**Screening crystals of space group Cmm2 by formation energy: a guide for beginners**

Our question is which of 17 crystals of space group Cmm2 has a formation energy of -2.686 eV/atom, allowing a tolerance of 0.100 eV/atom. We calculate the formation energy with PBEsol in the unnamed plane-wave code, one candidate after another.

To guide the search, we use the mean atomic mass, which is already known for every candidate and is listed in the following table.

| candidate | mean atomic mass (u) |
|---|---|
| TaAgW2 | 164.1 |
| Fe4Ni7Pt5 | 100.6 |
| HfTi2MoO8 | 41.5 |
| AlGa3Sb2As2 | 78.7 |
| TaWMo2 | 139.2 |
| Zr2TiGeO8 | 35.9 |
| SiGe2SnO8 | 35.0 |
| TaNb2VO8 | 45.5 |
| Zr2SiGeO8 | 34.3 |
| Zn3CrAs2Cl2 | 58.6 |
| AlGa3Bi2As2 | 100.5 |
| Zr2TiSiO8 | 32.2 |
| KEuCu5Pd5 | 86.7 |
| YScAg2S4 | 59.7 |
| TiVSiGe | 49.9 |
| GaIn3Sb2P2 | 90.0 |
| Nb2VMoO8 | 38.4 |

Earlier results for crystals of space group Cmm2 show that those with a higher mean atomic mass mostly have a higher formation energy as well, and we can use this to guide our choice.

1. The first candidate is KEuCu5Pd5, and the calculation gives a formation energy of -0.162 eV/atom.
2. Since the result is too high, the next candidate should have a lower mean atomic mass. Zr2TiSiO8, at 32.2 u, gives -3.109 eV/atom.
3. From a linear estimate based on the last two results, the target lies at a mean atomic mass of about 40.0 u. Among those left, HfTi2MoO8 is nearest (41.5 u) and gives -2.857 eV/atom.
4. A linear estimate from the last two results gives a mean atomic mass of about 47.8 u. The closest remaining candidate is TiVSiGe, at 49.9 u. The result is -0.410 eV/atom.
5. Estimate by straight line: mean atomic mass ≈ 42.1 u. Next TaNb2VO8 (45.5 u): -2.615 eV/atom.

This crystal therefore meets the target of -2.686 eV/atom within the tolerance, and the search stops after five runs.